The goal is a band gap of 0.70 eV for MoSe2 (P6_3/mmc), within 0.01 eV. We vary the biaxial strain in the (0001) plane and calculate each setting with LDA in CP2K. We can run the calculations only at -1.5, -0.75, 0, +0.75 and +1.5 %.

We begin with 0 %, which gives 0.75 eV. Since the value is too high and one point gives no direction, we add a run at +1.5 %, which yields 0.70 eV. We reach the target with +1.5 %, which gives 0.70 eV.